This section searches for the strain along [0001] under uniaxial stress that gives CrW3MoN5 (P3m1) a volume per atom of 9.719 Å³, with a tolerance of 0.004 Å³. All runs use PBEsol, as implemented in VASP. The available settings are limited to -1, -0.5, 0, +0.5 and +1 %.

We start at +0.5 %, which gives 9.698 Å³. Given that stretching a crystal usually gives it more volume and that the present value is too low, the next run uses +1 %. Its result is 9.721 Å³. This meets the target of 9.719 Å³ within the tolerance, and no further runs are needed.